Pressure and the lattice parameter c of TiRuBi2O6 (R-3m)

For TiRuBi2O6 (R-3m), we look for the pressure at which the lattice parameter c equals 13.993 Å within a tolerance of 0.008 Å. The answer is found by running MACE-MPA-0+D3(BJ) calculations in MACE 0.3.16 at several settings. The settings available for runs are 0, 1.5, 3 and 4.5 GPa, and each run uses exactly one of them.

A first calculation at 0 GPa returns 14.110 Å. The result up to here was too high. Given that pressure usually shortens the lattice parameters, the appropriate next setting was 1.5 GPa, and it gave 14.049 Å. A straight line through the last two runs reaches the target at about 2.9 GPa. The nearest available setting is 3 GPa, and the run there gives 13.993 Å. This meets the target of 13.993 Å within the tolerance, and the search stopped after three runs in total.